For Ba2Mn2BiSb3 (I4mm), the volume per atom depends on the biaxial strain in the (001) plane. The search seeks a volume per atom of 31.331 Å³, within 0.100 Å³. The calculations use VASP with PBE. Runs can be made at -3, -1.5, 0, +1.5 and +3 % only.

At −3 %, the first result is 30.237 Å³. The result so far was too low. Since stretching a crystal usually gives it more volume, the next run used −1.5 %. It gave 30.769 Å³.

A straight line through the last two runs reaches the target at about +0.1 %. The nearest available setting is 0 %. It gives 31.283 Å³. The result lies within the tolerance. No further runs were needed.

The following table summarizes the runs. Their order is the order in which they were made.

```
strain (%)  volume per atom (Å³)
−3                        30.237
−1.5                      30.769
0                         31.283
```